At which shear strain between [001] and [010] does the mean nearest-neighbour distance of HfNb3Si2Ge2 (Pm) reach 2.5517 Å, within 0.0008 Å? Calculations with MACE-MPA-0 in MACE answer this. The available runs use 0, +1.2, +2.4 and +3.6 %, and nothing lies in between.

At 0 %, the first calculation yields 2.5597 Å.

The search starts at the end of the available range, but the value there is too high. As a result, every remaining candidate lies on one side, and +2.4 % comes next. It yields 2.5512 Å.

That is close enough to the target of 2.5517 Å, and the search ends here.

If we interpolate between the runs, we expect exactly 2.5517 Å at about +2.26 %.